# The band gap of ZnSnAs2 (I-42d) as a function of share of As replaced by P: locating a target value

Using PBEsol in GPAW, we search for the share of As replaced by P at which the band gap of ZnSnAs2 (I-42d) equals 0.6 eV, give or take 0.1 eV. Since calculations could be done at 0, 50, 75 and 100 % only, the question must be answered among these values.

We begin at 50 % and obtain 0.3 eV. Too low so far. Since one run alone does not show which way to go, a second one follows at 75 %, yielding 0.6 eV. This lies within the tolerance, so 0.6 eV counts as reached after two runs in total.